The question is what strain along [100] under uniaxial stress brings the minimum direct gap of AlInP2 (P-4m2) to 1.47 eV, give or take 0.01 eV. It is settled by PBE calculations in Quantum ESPRESSO. Runs are possible only at -3.6, -2.4, -1.2 and 0 %.

First run at 0 %: the result is 1.55 eV.
The first run used the setting at one end of the range, and its value was too high. Only settings on one side remain, so -1.2 % is next. It gives 1.52 eV.
On a linear estimate the target lies at about -3.2 %. The nearest setting that can be used is -3.6 %. It gives 1.41 eV.
A straight line through the last two runs reaches the target at about -2.3 %. The nearest available setting, -2.4 %, gives 1.47 eV.
That is within the tolerance, so the search ends here.

Each run is listed below in the order it was done.

| strain (%) | minimum direct gap (eV) |
|---|---|
| 0 | 1.55 |
| -1.2 | 1.52 |
| -3.6 | 1.41 |
| -2.4 | 1.47 |